Using VASP with LDA, we calculate the density of 10 crystals that contain antimony, one at a time, until one reaches 4.96 g/cm³ within 0.10 g/cm³. The mean atomic mass is already known for each candidate and is listed below.

```json
[
  {"candidate": "SbI", "structure": "NiAs type", "mean atomic mass (u)": 124.33},
  {"candidate": "GaAlSb2", "structure": "P-4m2", "mean atomic mass (u)": 85.06},
  {"candidate": "Al5Sb4As", "structure": "P4/mmm", "mean atomic mass (u)": 69.69},
  {"candidate": "SbPO5", "structure": "C2/c", "mean atomic mass (u)": 33.25},
  {"candidate": "K5AuSbP", "structure": "P6_3mc", "mean atomic mass (u)": 68.15},
  {"candidate": "Ge2Sb2Se2S3", "structure": "Cm", "mean atomic mass (u)": 71.43},
  {"candidate": "Cs8Mg4SbAs3I4", "structure": "P1", "mean atomic mass (u)": 100.73},
  {"candidate": "CdSb", "structure": "Pbca", "mean atomic mass (u)": 117.09},
  {"candidate": "BiSb", "structure": "wurtzite", "mean atomic mass (u)": 165.37},
  {"candidate": "Ga2In3Sb3As2", "structure": "Imm2", "mean atomic mass (u)": 99.90}
]
```

Since earlier results for crystals that contain antimony mostly pair a higher mean atomic mass with a higher density, we choose candidates accordingly.

The first result, for SbI, is 7.12 g/cm³. The value is above the target. The next candidate should have a lower mean atomic mass. K5AuSbP has 68.15 u, and it gives 3.42 g/cm³. The last two results point, on a straight line, to a mean atomic mass of about 91.53 u. The nearest remaining crystal is GaAlSb2, with 85.06 u, giving 4.99 g/cm³. This crystal is the one we were looking for, and the search ends here after three runs.